Here 15 crystals of two elements are searched for a density of 9.083 g/cm³, within 0.400 g/cm³, with one candidate at a time calculated by rSCAN in VASP.

Already known for each candidate is the mean atomic mass, given in the following table.

| candidate | structure | mean atomic mass (u) |
|---|---|---|
| Co3Pd | Cu3Au type | 70.80 |
| SiO2 | P3_221 | 20.03 |
| LiPb | CsCl type | 107.07 |
| Li2Ga | P-62m | 27.87 |
| La2Bi | I4/mmm | 162.27 |
| AuSn4 | Ccce | 134.36 |
| Ag2Au | CdI2 type | 137.57 |
| MoN | WC type | 54.98 |
| SiGe7 | Cm | 67.06 |
| WN | WC type | 98.92 |
| LiF | rock salt | 12.97 |
| RuSi2 | fluorite | 52.41 |
| YNi5 | P6/mmm | 63.73 |
| ZrB2 | P6/mmm | 37.61 |
| LaAl6 | P4/nbm | 42.97 |

Earlier results for crystals of two elements show that those with a higher mean atomic mass mostly have a higher density, which guides the choice among these candidates. First comes LaAl6, with a density of 3.467 g/cm³. Next, because the value is too low, comes LiPb, whose mean atomic mass of 107.07 u is higher. Its result is 7.959 g/cm³. Linear estimation from the last two results suggests a mean atomic mass of about 123.11 u. Nearest among those left is AuSn4, with 134.36 u, which gives 8.776 g/cm³. So AuSn4, with 8.776 g/cm³, is the crystal sought, found after three runs.